The question addressed here is the thickness of a film with (001) faces needed for the density of states near the Fermi level of TiNbN2 (I4_1/amd) to reach 0.778 states/eV per atom within 0.020 states/eV per atom. It is answered by PBEsol calculations run in GPAW. Calculations are available only at 4.3, 6.4, 8.6 and 10.7 Å.

The initial run is made at 8.6 Å and gives 0.458 states/eV per atom. This is too low, and a single run does not show which direction raises it, so a second run is made at 6.4 Å. It gives 0.504 states/eV per atom. The direction was right, but the step fell short, so the search proceeds to 4.3 Å. The result is 0.767 states/eV per atom. The result is close enough to 0.778 states/eV per atom to lie within the tolerance, so the search stops here.